The task is to find, among 11 crystals of space group R-3m that contain nickel, one whose transverse speed of sound is 2.368 km/s, within 0.030 km/s. Candidates are calculated one after another with EAM in LAMMPS 22 Jul 2025. Here are the candidates with their known mean atomic masses:

```
candidate  mean atomic mass (u)
FeNi2Pt2                  112.7
NiCu2Pt                    95.2
FeCoNi2                    58.0
Ni4Pt                      86.0
Al5Ni2                     36.0
Ni2PdPt                   104.7
CoNiCu2                    61.2
Fe2CoNi                    57.3
Ta7Ni6                    124.5
FeCo2Ni                    58.1
Zr2Co3Ni                   69.7
```

We choose candidates with one rule in mind: in earlier results for crystals of space group R-3m that contain nickel, those with a higher mean atomic mass mostly had a lower transverse speed of sound.

We start with FeCoNi2. Its transverse speed of sound comes out as 2.687 km/s. That result is too high, so a crystal with a higher mean atomic mass comes next: Zr2Co3Ni, whose mean atomic mass is 69.7 u. It gives 2.768 km/s. The result for Zr2Co3Ni moved away from the target, against the rule of thumb, so the mean atomic mass is not all that counts. The search goes on. Since the value is too high, we look for a higher mean atomic mass. NiCu2Pt has 95.2 u, and its result is 1.970 km/s. The linear estimate from the last two results points to a mean atomic mass near 82.5 u. The nearest remaining crystal is Ni4Pt (86.0 u), which gives 2.341 km/s. This is the crystal we were looking for, so the search ends here.